Which of 11 crystals that contain indium has a minimum direct gap of 1.18 eV, within 0.10 eV? Candidates are calculated one at a time with PBE in Quantum ESPRESSO 7.5. The structures were not relaxed with the method used here but with PBEsol.

The table gives the known mean atomic mass for every candidate.

| candidate | structure | mean atomic mass (u) |
|---|---|---|
| Al3In2P4N | Cm | 44.85 |
| ScAl2InO6 | R3 | 30.97 |
| Sc2GaInO6 | R3 | 37.04 |
| AlInSbAs | Pmm2 | 84.62 |
| YInN2 | R-3m | 57.94 |
| AlIn2Cu3O6 | C2/m | 45.27 |
| In2Si2O7 | C2/m | 36.16 |
| In2CdO4 | spinel | 58.01 |
| GaIn2BN4 | P3m1 | 45.78 |
| InAsO4 | P3_121 | 42.29 |
| Sc3In5N8 | Cmm2 | 51.31 |

We rely on a trend found in earlier results for crystals that contain indium. A higher mean atomic mass there mostly comes with a smaller minimum direct gap. This trend informs which candidate to try. The search starts with YInN2, which gives 1.98 eV. This result is too high, so the next candidate should have a higher mean atomic mass. It is In2CdO4, with a mean atomic mass of 58.01 u, and gives 1.14 eV. This crystal meets the target within the tolerance. The search is complete.